For HfTi3O8 (Cmmm), the goal is a volume per atom of 11.12 Å³ within 0.01 Å³, and the biaxial strain in the (001) plane that gives it is sought through SevenNet-l3i5 calculations in SevenNet. Runs are possible at -1, -0.5, 0, +0.5 and +1 % only, so the answer has to be one of these settings.

With the setting at 0 %, the first result is 11.19 Å³.

The value so far is too high. Since stretching a crystal usually gives it more volume, the next setting is -0.5 %, which gives 11.12 Å³.

That result lies close enough to 11.12 Å³, so no further run is needed.